Using PBEsol in VASP 6.6.1, we vary the pressure for LaClO (P4/nmm) until its minimum direct gap comes to 3.91 eV, within 0.01 eV. Only the settings 0, 1.5, 3 and 4.5 GPa are available for runs.

At 0 GPa, the first result is 3.96 eV. An extreme setting was used first, and the result was too high. The remaining candidates all lie on one side of it. Next is 3 GPa, with a result of 3.85 eV. A linear estimate from the last two runs puts the target near 1.4 GPa. We run at 1.5 GPa, the closest setting available, and get 3.91 eV. This meets the target of 3.91 eV within the tolerance, so no further runs are needed. In total the search took three runs.